## Required pressure for a target lattice parameter c in ZrGePb2N4 (Cm)

For ZrGePb2N4 (Cm), which pressure gives a lattice parameter c of 5.287 Å within 0.006 Å? Calculations with PBEsol in VASP answer this. Runs are possible at 0, 5, 10, 15 and 20 GPa only.

Start at 0 GPa. Result: 5.408 Å.
The last result was too high. The next step follows because pressure usually shortens the lattice parameters. It is 10 GPa, which gives 5.309 Å.
Right direction, too small a step. We go on to 15 GPa. Result: 5.284 Å.
The target was 5.287 Å. This result is within the tolerance, so the search stops.
Between the runs, the interpolated setting for 5.287 Å is about 14.40 GPa.